**The lattice parameter b of ScAl2GaN4 (Cm) as a function of pressure**

Using PBEsol in CP2K, I searched for the pressure that brings the lattice parameter b of ScAl2GaN4 (Cm) to 3.1799 Å, within 0.0030 Å. The available settings are 0, 2.5, 5, 7.5 and 10 GPa. No runs are possible between or beyond these values.

My first run was at 0 GPa. It gave 3.2329 Å. The value so far is too high. Since pressure usually shortens the lattice parameters, I moved to 2.5 GPa, which gave 3.2187 Å. A straight line through the last two runs reaches the target at about 9.3 GPa. The nearest setting available is 10 GPa, and it gave 3.1809 Å. Since this lies within the tolerance, no further runs were needed. The search took three runs in total.